We search 9 crystals of three elements for an effective hole mass of 1.54 mₑ. The tolerance is 0.06 mₑ. Candidates are calculated one at a time with r2SCAN in VASP 6.6.1. Earlier calculations give the minimum direct gap of each candidate. The table lists these values.

```
candidate,structure,minimum direct gap (eV)
ZrHf3O8,Pm-3m,4.0
CsKBr2,P-3m1,4.9
Si2SnO6,C222,4.0
GaCuS2,P6_3/mmc,0.9
GaBP2,P-4m2,1.0
CeTeO,half-Heusler,0.9
Ca3SeO2,P-3m1,2.3
ScTaO4,Cmmm,3.1
Sc2TeO2,I4/mmm,2.0
```

Earlier results on crystals of three elements help here. Where the minimum direct gap is larger, the effective hole mass is mostly larger. The next candidate is chosen on this basis.

1. First candidate: CeTeO, with an effective hole mass of 1.28 mₑ.
2. We are below the target. We pick a crystal with a larger minimum direct gap. That is GaBP2, with 1.0 eV, and it gives 0.24 mₑ.
3. GaBP2 did not behave as the rule of thumb predicts. Its result is further from the target. The minimum direct gap is only part of the picture. We are below the target. We pick a crystal with a larger minimum direct gap. That is ZrHf3O8, with 4.0 eV, and it gives 0.71 mₑ.
4. The result is too low. CsKBr2 has a larger minimum direct gap, namely 4.9 eV. It comes out at 1.58 mₑ.

This is the crystal we were looking for. Its result matches the target, 1.54 mₑ.